Which of 13 crystals of space group R3m has a volume per atom of 32.6 Å³, within 0.9 Å³? The volume per atom is calculated with PBEsol in the unnamed plane-wave code for one candidate at a time.

Already known for each candidate is the mean atomic mass, given in the following table.

```
candidate,mean atomic mass (u)
Ga3Sb2N5,52.27
CuCSN,30.41
Mg2Cd2HgTe5,111.20
Ga2In2Sb3As,101.16
GdB3C3,32.24
Ti7C3N4,30.51
Al2AsP,39.96
Hf2TaNb2C5,78.38
TiSi3O8,21.68
ZrTiGe,70.57
Mg2ZnCd2Te5,97.68
MgGaInSe4,74.96
Cd5Te4Se,115.14
```

Earlier results for crystals of space group R3m show that those with a higher mean atomic mass mostly have a larger volume per atom, which guides the choice among these candidates. First comes Ti7C3N4, with a volume per atom of 9.5 Å³. Too low a result calls for a higher mean atomic mass, and Cd5Te4Se, with 115.14 u, gives 32.9 Å³. Since this is within the tolerance of the target value, this crystal is the one that was looked for, found after two runs.